The task is to find, among 13 crystals that contain titanium, a crystal with a Young's modulus of 174.1 GPa, within 10.0 GPa. Candidates are calculated one at a time with AM05 in SIESTA. For each candidate, the volume per atom from previous calculations is given in the table below.

```
candidate,volume per atom (Å³)
TiSF2 (P4/mmm),17.56
TiSnO3 (P4mm),13.15
TiSiO4 (Cmmm),9.17
SrTiO3 (cubic perovskite),11.91
TiSiO4 (I-4m2),10.11
TiSiO4 (F-43m),20.71
Ti2Ni (antifluorite),15.89
TiO (Pm-3m),11.00
Mg2TiSiO6 (Cm),10.99
BaTiO3 (R3m),12.89
Sr2TiSnO6 (Fm-3m),12.78
TiHgN2 (P3m1),14.15
TiN (rock salt),9.35
```

In earlier results for crystals that contain titanium, the Young's modulus is mostly lower when the volume per atom is larger. This relation is used to select the next candidate.

First, SrTiO3 is calculated. Its Young's modulus is 297.6 GPa.

The result is too high. The next candidate, TiHgN2, has a larger volume per atom (14.15 Å³) and gives 85.3 GPa.

The linear estimate from the last two results is a volume per atom of about 13.21 Å³. TiSnO3, with 13.15 Å³, is the nearest remaining candidate. Its result is 97.3 GPa.

With the result too low, the search turns to a smaller volume per atom. Sr2TiSnO6, with 12.78 Å³, gives 257.9 GPa.

With the result too high, the search turns to a larger volume per atom. BaTiO3, with 12.89 Å³, gives 171.3 GPa.

This matches the target within the tolerance, so this crystal is the one sought.